## Searching crystals that contain lithium for a given formation energy

The task is to find, among 12 crystals that contain lithium, one with a formation energy of -0.8924 eV/atom ± 0.0800 eV/atom. The candidates are calculated one after another with PBE in Quantum ESPRESSO. Earlier calculations give the following values of mean nearest-neighbour distance for the candidates.

| candidate | structure | mean nearest-neighbour distance (Å) |
|---|---|---|
| Na2LiAg2F5 | Imm2 | 2.283 |
| LiY3Cd2Pd2 | R-3m | 2.906 |
| LiIr | WC type | 2.665 |
| Li2Cu | R3m | 2.656 |
| LiPb | CsCl type | 3.097 |
| CsLiZnF4 | P4/mmm | 2.202 |
| Li2ClF | P4/mmm | 2.322 |
| LiCoO2 | P6_3mc | 1.968 |
| Li2PdP2O7 | Imma | 1.658 |
| NaLiTaNbS6 | R3 | 2.387 |
| Li2SnN2 | P-3m1 | 2.112 |
| LiCuPd2 | Heusler | 2.601 |

For crystals that contain lithium, earlier results indicate that a larger mean nearest-neighbour distance mostly goes with a higher formation energy. The search uses this relation.

For LiIr, chosen first, the result is -0.2365 eV/atom.

The last value is too high. Choosing a smaller mean nearest-neighbour distance leads to Li2ClF, with a mean nearest-neighbour distance of 2.322 Å, which gives -2.2555 eV/atom.

From a linear estimate, the target corresponds to a mean nearest-neighbour distance of roughly 2.554 Å. We therefore calculate LiCuPd2, whose mean nearest-neighbour distance of 2.601 Å is nearest to this, and obtain -0.2961 eV/atom.

A linear estimate places the target near a mean nearest-neighbour distance of 2.516 Å. The next candidate is NaLiTaNbS6 (2.387 Å), the closest of those remaining, with a result of -0.9370 eV/atom.

With a result this close to -0.8924 eV/atom, this crystal is the one looked for, and the search is complete.